### Finding the strain along [0001] under uniaxial stress that gives Si2Ge2SnC (P3m1) a chosen volume per atom

The aim here is to find the strain along [0001] under uniaxial stress at which the volume per atom of Si2Ge2SnC (P3m1) reaches 19.35 Å³, to within 0.02 Å³. This was done with calculations using r2SCAN in GPAW. In practice, runs were possible at the following settings and no others: -3, -2, -1 and 0 %.

At 0 %, the first calculation gives 19.63 Å³. It is known that stretching a crystal usually gives it more volume. As the result up to this point was too high, this pointed towards -1 %, which gave 19.51 Å³.

The last two runs, joined by a straight line, point to about -2.3 %. At -2 %, the closest setting to that, the value is 19.39 Å³. The change was in the right direction but too small, so a run was made further along at -3 %, giving 19.27 Å³. No setting gave a result within the tolerance. The target of 19.35 Å³ lies between the results for -3 % and -2 %, which are neighbouring settings, but neither is close enough. The nearer of the two is -2 %, with 19.39 Å³, and a straight line between the two results reaches the target at about -2.3 %.